Among 13 crystals that contain tin, which one reaches an elastic constant C33 of 97 GPa, within 6 GPa? Candidates are calculated one by one with PET-MAD-S 1.6 in UPET 0.3.1.

The table below lists the mean nearest-neighbour distance of each candidate, as known from earlier calculations.

| candidate | structure | mean nearest-neighbour distance (Å) |
|---|---|---|
| Sn4Te3SeS4 | R3m | 2.69 |
| CsRbSnF6 | P3m1 | 2.21 |
| Ge8Sn4Te8SeS3 | P3m1 | 2.79 |
| Si9Sn | I-4m2 | 2.39 |
| Ga3Pt2Sn | R3m | 2.58 |
| Si6SnPb | R3m | 2.45 |
| Si7Ge2Sn | R3m | 2.38 |
| Ti4InSnC2 | P-6m2 | 2.35 |
| ZnSnSbAs | R3m | 2.60 |
| GeSn2N4 | I-42d | 1.91 |
| CdSnPbSe3 | P3m1 | 2.95 |
| CuAuPdSn2 | P3m1 | 2.69 |
| Si3Sn4Pb9 | P3m1 | 2.78 |

Earlier results for crystals that contain tin show that those with a larger mean nearest-neighbour distance mostly have a lower elastic constant C33, which helps guide the choice. I began with Si6SnPb and got an elastic constant C33 of 131 GPa. To bring the value down, ZnSnSbAs is next, as its mean nearest-neighbour distance is larger (2.60 Å). The result is 79 GPa. A straight line through the last two results puts the target at a mean nearest-neighbour distance of about 2.55 Å. Of those left, Ga3Pt2Sn comes nearest (2.58 Å), and it gives 118 GPa. After three runs, I have to report no hit. The guiding rule, together with what the runs gave, puts the mean nearest-neighbour distance of the wanted crystal between 2.58 Å and 2.60 Å, with 97 GPa as the aim. No candidate left untried falls there. Nearest was ZnSnSbAs, with 79 GPa.